### Effect of biaxial strain in the (0001) plane on the volume per atom of GaInP2 (P3m1), with a target value in view

I search for the biaxial strain in the (0001) plane that brings the volume per atom of GaInP2 (P3m1) to 22.66 Å³ ± 0.05 Å³, calculating with r2SCAN in VASP 6.6.1. Runs are available at -1.5, -0.75, 0, +0.75 and +1.5 % and at no other settings.

Starting at +1.5 %, I get 23.49 Å³.
Result so far: too high. It is known that stretching a crystal usually gives it more volume, which points to 0 %. That run gives 22.94 Å³.
Fitting a straight line to the last two runs, I expect the target near −0.76 %. The run at −0.75 %, the nearest option, gives 22.67 Å³.
This meets the target within the tolerance, which ends the search after three runs.